This section asks which pressure gives La2TiPbO6 (R-3) a density of 7.096 g/cm³, within 0.020 g/cm³. Each run is a PBE calculation in VASP. Runs are only possible at the following settings: 0, 1.5, 3 and 4.5 GPa.

A first calculation at 0 GPa yields 6.786 g/cm³. So far the value is too low. Since pressure raises the density, the next run moves to the side that this points to, with 3 GPa, and gives 7.000 g/cm³. A linear estimate through the two most recent results points to about 4.3 GPa. At 4.5 GPa, the nearest setting available, we get 7.098 g/cm³. This is close enough to the target of 7.096 g/cm³, within the tolerance, and the search ends after three runs.

The table below lists all of these runs in the order in which they were made.

```
pressure (GPa)  density (g/cm³)
0                         6.786
3                         7.000
4.5                       7.098
```